**Which of the films with (100) faces reaches the wanted electron affinity**

Which of 13 films with (100) faces reaches an electron affinity of 4.315 eV, within 0.090 eV? To answer this, the electron affinity is computed with PBEsol in SIESTA 5.4.2 for one candidate at a time. These calculations start from structures relaxed in a preceding step with PBE.

Each candidate's band gap has been calculated before, and the table below summarizes these results.

| candidate | crystal structure | film | band gap (eV) |
|---|---|---|---|
| In2TeS(100) | Pmn2_1 | 4.3 Å | 1.115 |
| ZrHfO4(100) | Pmmn | 7.2 Å | 3.514 |
| ZnSnO3(100) | C2/m | 19.0 Å | 0.409 |
| YInN2(100) | P4/nmm | 3.4 Å | 0.825 |
| KLaHf2O6(100) | Imm2 | 11.7 Å | 3.623 |
| GeSn(100) | Pmm2 | 11.0 Å, H-capped | 0.318 |
| Al6Sb2AsP3(100) | C2 | 18.4 Å | 0.685 |
| LiAgF2(100) | Pmn2_1 | 7.8 Å | 1.201 |
| LaAgSO(100) | P4/nmm | 16.4 Å | 1.180 |
| La4Se3N2(100) | Pnnm | 10.8 Å | 0.787 |
| SiO2(100) | Pna2_1 | 5.1 Å | 5.806 |
| SrCaTi2O6(100) | I-42m | 10.9 Å | 2.572 |
| LaSbTe(100) | P4/nmm | 8.8 Å | 0.180 |

In earlier results for films with (100) faces, crystals whose band gap is larger mostly have an electron affinity that is smaller, which serves as a guide for the selection. Starting the search, SrCaTi2O6(100) is calculated first and gives 3.430 eV. This is too low, so the next candidate should have a smaller band gap. The choice is In2TeS(100), whose band gap is 1.115 eV, and it gives 4.330 eV. This crystal satisfies the target within the tolerance, which ends the search after two runs.